The aim is to find the pressure at which CrFeB8 (C2/m) has a lattice parameter c of 7.104 Å to within 0.003 Å, using PET-OMat-S in UPET 0.3.1. The settings open to us are limited to 0, 2, 4 and 8 GPa.

The run at 4 GPa comes out at 7.092 Å. Because pressure usually shortens the lattice parameters, a result that is too low calls for a move towards 0 GPa. That run gives 7.121 Å. The last two points, joined by a straight line, meet the target at about 2.3 GPa. We used 2 GPa, the nearest setting, which gives 7.106 Å. That is within the tolerance of the target, so the search stops here.